The question is which of 14 point defects in crystals that contain aluminium has a substitution energy within 0.10 eV of 0.71 eV. Calculations with SevenNet-0 in SevenNet 0.13.0 are made for one candidate after another.

The table below lists the change in volume per atom for each candidate. The values come from earlier calculations.

```
candidate    crystal structure                                                                defect  change in volume (%)
AlGaIn2As4                 R3m                                            Si-doped, cell of 32 atoms                  −0.3
AlIn5As2P4                  Cm                                            Pb-doped, cell of 36 atoms                   1.3
AlNi6Cu                 P4/mmm                                            Pd-doped, cell of 32 atoms                   1.1
AlIn                      R-3m                                            Si-doped, cell of 32 atoms                  −2.0
Al                         hcp                                            Mg-doped, cell of 48 atoms                   0.7
TaAlO4                    Cmmm                                            Zn-doped, cell of 24 atoms                   3.3
AlGa3Sb4                  Amm2                                            Te-doped, cell of 32 atoms                   0.7
Al4SbAs3                  Pmm2                                            Bi-doped, cell of 32 atoms                   0.5
AlInCdO4                   R3m  Pb-doped, +1.5% biaxial strain in the (0001) plane, cell of 28 atoms                   1.3
Al2PN                     C222    O-doped, +0.8% biaxial strain in the (110) plane, cell of 32 atoms                  −2.4
Ga3AlN4                   P3m1                                             O-doped, cell of 32 atoms                   1.1
Al4GaInAs6                C222                                             S-doped, cell of 24 atoms                  −1.4
AlGa3In2Sb6               Pmm2                                            Ge-doped, cell of 24 atoms                  −1.7
AlP                zinc blende                                            Hg-doped, cell of 54 atoms                   0.9
```

For point defects in crystals that contain aluminium, earlier results link change in volume per atom and substitution energy. Those with a larger change in volume per atom mostly have a higher substitution energy. This relation guides the choice.

Si-doped AlIn is calculated first. The result is 0.38 eV. Being below the target, this calls for a candidate with a larger change in volume per atom. Ge-doped AlGa3In2Sb6, at −1.7 %, gives 0.40 eV. A result that is too low calls for a larger change in volume per atom. The candidate S-doped Al4GaInAs6 has −1.4 %. It yields −0.49 eV. The rule of thumb fails for S-doped Al4GaInAs6, whose result moved away from the target. The change in volume per atom does not determine everything. Since the result is too low, Bi-doped Al4SbAs3 is chosen next for its larger change in volume per atom of 0.5 %. It yields 0.69 eV. The target was 0.71 eV, and this result lies within the tolerance. This crystal is therefore the one that was sought.